### Determination of the share of Sc replaced by Lu at which GdScO3 (Pnma) attains a specified density

The share of Sc replaced by Lu at which the density of GdScO3 (Pnma) reaches 9.003 g/cm³, within 0.100 g/cm³, is sought. It is determined by calculations with PBE in the unnamed code. Only the settings 0, 25, 50, 75 and 100 % can be used for runs.

Starting at 25 %, the calculation yields 7.175 g/cm³. The value is below the target, and the direction of change is not yet known, so 0 % is tried next. It gives 6.517 g/cm³. On a straight line through the last two results the target lies near 94 %. This is approximated by 100 %, which gives 8.977 g/cm³. The target of 9.003 g/cm³ is thus reached within the tolerance, and the search ends here.